Mean nearest-neighbour distance of Co3NiSi8 (Cmmm) as a function of biaxial strain in the (001) plane

The aim is to find the biaxial strain in the (001) plane at which Co3NiSi8 (Cmmm) has a mean nearest-neighbour distance of 2.2823 Å, within 0.0009 Å. Method: PET-MAD-S 1.6 in UPET. Calculations can be done at -0.5, 0, +0.5 and +1 % and at no other setting.

At 0 % the result is 2.2890 Å. -0.5 % comes next, because stretching a crystal usually moves its atoms apart and the value so far is too high. It gives 2.2827 Å. The result lies within the tolerance, so no further run is needed.